Calculations with PBEsol in ABINIT 10.8.3 were used to find the pressure that brings the lattice parameter c of CaMg2Bi2 (P-3m1) to 7.52 Å within 0.01 Å. Within this data set, the setting takes the values 0, 1, 2 and 4 GPa only.

The search starts at 2 GPa, with a result of 7.45 Å. The result is too low. The side of the next step is fixed by the fact that pressure usually shortens the lattice parameters, and the run at 0 GPa gave 7.59 Å. Drawing a straight line through the last two points places the target at about 1.0 GPa. The run at 1 GPa, the nearest available setting, gives 7.52 Å. The deviation from the target of 7.52 Å is within the tolerance, and the search ends after three runs.